### Finding a target longitudinal speed of sound among crystals that contain vanadium

This memo tracks a search through 14 crystals that contain vanadium for a longitudinal speed of sound of 6.15 km/s, within 0.20 km/s. Each candidate is run separately with r2SCAN in VASP 6.6.1. The mean nearest-neighbour distance for each candidate is already known from earlier calculations:

```json
[
  {"candidate": "VSe", "structure": "Cmcm", "mean nearest-neighbour distance (Å)": 2.6371},
  {"candidate": "NbV3C4", "structure": "Pm-3m", "mean nearest-neighbour distance (Å)": 2.1263},
  {"candidate": "VMo3", "structure": "Fm-3m", "mean nearest-neighbour distance (Å)": 2.6938},
  {"candidate": "VNi2", "structure": "Immm", "mean nearest-neighbour distance (Å)": 2.4958},
  {"candidate": "TiVN2", "structure": "P4/mmm", "mean nearest-neighbour distance (Å)": 2.0852},
  {"candidate": "VN", "structure": "rock salt", "mean nearest-neighbour distance (Å)": 2.0530},
  {"candidate": "VIr", "structure": "P4/mmm", "mean nearest-neighbour distance (Å)": 2.6607},
  {"candidate": "ZrV3C4", "structure": "Pm-3m", "mean nearest-neighbour distance (Å)": 2.1569},
  {"candidate": "V2FeW", "structure": "Heusler", "mean nearest-neighbour distance (Å)": 2.5683},
  {"candidate": "TaVC2", "structure": "P4/mmm", "mean nearest-neighbour distance (Å)": 2.1671},
  {"candidate": "VS", "structure": "I4_1md", "mean nearest-neighbour distance (Å)": 2.3733},
  {"candidate": "Zr3VC4", "structure": "Pm-3m", "mean nearest-neighbour distance (Å)": 2.2988},
  {"candidate": "VMo", "structure": "Cmmm", "mean nearest-neighbour distance (Å)": 2.6125},
  {"candidate": "VNiSi", "structure": "half-Heusler", "mean nearest-neighbour distance (Å)": 2.3588}
]
```

The choice is guided by earlier results for crystals that contain vanadium, where a larger mean nearest-neighbour distance usually came with a lower longitudinal speed of sound.

Starting with NbV3C4, we get a longitudinal speed of sound of 9.80 km/s. That is too high, so we move to a crystal with a larger mean nearest-neighbour distance: VSe, at 2.6371 Å. It gives 5.14 km/s. A straight line through the last two results puts the target at a mean nearest-neighbour distance of about 2.5264 Å. Of the crystals left, VNi2 comes nearest, at 2.4958 Å, and it gives 6.50 km/s. Linear estimate from the last two results: a mean nearest-neighbour distance of about 2.5322 Å. Among the candidates left, V2FeW is closest (2.5683 Å) and gives 6.14 km/s. That matches the target of 6.15 km/s, and the search ends with this crystal.